# Finding a crystal with a set transverse speed of sound among crystals of space group C2

I searched 10 crystals of space group C2 for one with a transverse speed of sound of 2.21 km/s, allowing 0.06 km/s either way. The transverse speed of sound of each candidate came from a separate PET-MAD-S 1.6 calculation in UPET. Before starting, we already had the mean atomic mass for all candidates, given in the following table.

| candidate | mean atomic mass (u) |
|---|---|
| Ti2WMoSi4Ge4 | 64.9 |
| Al2Cu2TeS3 | 50.6 |
| Cd4Ge3SnAs8 | 86.6 |
| Al3In4As7 | 76.0 |
| ZrTiSi2Ge2 | 56.8 |
| Mg2ZnCd2HgTe6 | 108.8 |
| Ge3Sn3N8 | 49.0 |
| Ga2Cu2Te3S | 85.2 |
| Ta4Ru3Os | 152.2 |
| ZnBeGe2As2P2 | 53.9 |

Among crystals of space group C2, a higher mean atomic mass has mostly gone with a lower transverse speed of sound in earlier results. I used that to guide the choice.

The first candidate is Al2Cu2TeS3, and its transverse speed of sound comes out at 2.75 km/s.

The value is too high. Going to a higher mean atomic mass leads to Ti2WMoSi4Ge4 at 64.9 u, which gives 3.95 km/s.

The result for Ti2WMoSi4Ge4 moved away from the target, against the rule of thumb, so the mean atomic mass is not all that counts. The search goes on. Since the last result was too high, a candidate with a higher mean atomic mass was taken. For Mg2ZnCd2HgTe6 (108.8 u), 1.65 km/s was obtained.

A linear estimate from the last two runs gives a mean atomic mass of roughly 98.1 u. The nearest crystal still available is Cd4Ge3SnAs8 (86.6 u), with a result of 2.23 km/s.

This crystal is the answer, since its result is within the tolerance of the target.